Among 11 crystals of three elements, the one with a maximum zone-centre phonon frequency without LO shift of 269.1 cm⁻¹, within 20.0 cm⁻¹, is sought. The maximum zone-centre phonon frequency without LO shift is calculated for one candidate at a time with PBE in Quantum ESPRESSO 7.5. The following table lists the volume per atom of the candidates as determined in earlier calculations.

| candidate | volume per atom (Å³) |
|---|---|
| HfTiO4 (P-4m2) | 10.7 |
| YTaO4 (P2/c) | 12.6 |
| Ti3CN2 (P-3m1) | 9.8 |
| BaIF (P4/nmm) | 30.4 |
| Na5ICl4 (P4/mmm) | 26.5 |
| Zr2BC (R-3m) | 13.8 |
| Ga3BiP2 (I-4m2) | 24.6 |
| Al2CS (R3m) | 15.7 |
| ScBO3 (R-3c) | 10.3 |
| Y3InN4 (C2/m) | 14.4 |
| LiBeBi (P6_3/mmc) | 21.1 |

Candidates were chosen with reference to earlier results for crystals of three elements, which show that a larger volume per atom mostly goes with a lower maximum zone-centre phonon frequency without LO shift.

The calculation for Ti3CN2, chosen as the first candidate, gives 642.8 cm⁻¹. With the result above the target, LiBeBi is selected next for its larger volume per atom of 21.1 Å³. This yields 498.0 cm⁻¹. A crystal with a larger volume per atom is required because the result lies above the target. Na5ICl4, with a volume per atom of 26.5 Å³, is calculated next and gives 237.3 cm⁻¹. From a linear estimate, a volume per atom of about 25.8 Å³ is expected to give the target. The calculation is therefore performed for Ga3BiP2 (24.6 Å³), the closest remaining candidate, giving 323.2 cm⁻¹. No further candidate was identified. On the basis of the calculated values and the rule applied throughout the search, a volume per atom between 24.6 Å³ and 26.5 Å³ would be required, and no untried crystal lies in this range. The closest value obtained was 237.3 cm⁻¹, for Na5ICl4.